### Finding the biaxial strain in the (0001) plane that gives CaCuP (P6_3/mmc) a wanted in-plane stress

Question: at what biaxial strain in the (0001) plane is the in-plane stress of CaCuP (P6_3/mmc) equal to 1.4 GPa, within 0.3 GPa? Method: PET-MAD-S 1.6 calculations with UPET. Keep in mind that runs can be done at -1.5, -0.75, +0.75 and +1.5 % and nowhere in between.

A first run at −0.75 % gives −1.6 GPa.

The value is too low. Since more stretching needs more tensile stress, the next setting to try is +0.75 %, which gives 1.5 GPa.

The result is within the tolerance, so no more runs are needed. The search took two runs.

An interpolation between the runs puts exactly 1.4 GPa at about +0.702 %.